**Screening of sheets that contain tantalum by work function**

Sought: a crystal among 9 sheets that contain tantalum whose work function is 5.354 eV, within 0.030 eV. The work function is obtained with PBE+D3(BJ) in VASP 6.6.1, for one candidate at a time. Earlier calculations provide the mean nearest-neighbour distance of every candidate. The values are shown below.

| candidate | form | mean nearest-neighbour distance (Å) |
|---|---|---|
| Ta2SiS2 | parallel, S over Si | 2.501 |
| TaWSe4 | 3 layers | 2.553 |
| Ta2WS6 | 2 layers | 2.429 |
| TaSnSe2S2 | 2 layers | 2.551 |
| TaSbSe4 | 2 layers | 2.619 |
| ZrTaSnS6 | single layer | 2.504 |
| TaNbO4 | 2 layers | 2.027 |
| TiTaTe2S2 | single layer | 2.551 |
| LuTaSe2S2 | 2 layers | 2.525 |

In the earlier results for sheets that contain tantalum, the work function was mostly smaller for crystals whose mean nearest-neighbour distance is larger. This trend guided the order in which candidates were examined.

1. The calculation for the first candidate, TaSnSe2S2, yields 5.420 eV.
2. The last value lies above the target. Moving to a larger mean nearest-neighbour distance, TaWSe4 (2.553 Å) is calculated, and 5.342 eV is obtained.

The target of 5.354 eV is matched within the tolerance by this crystal, and the search was closed after two runs.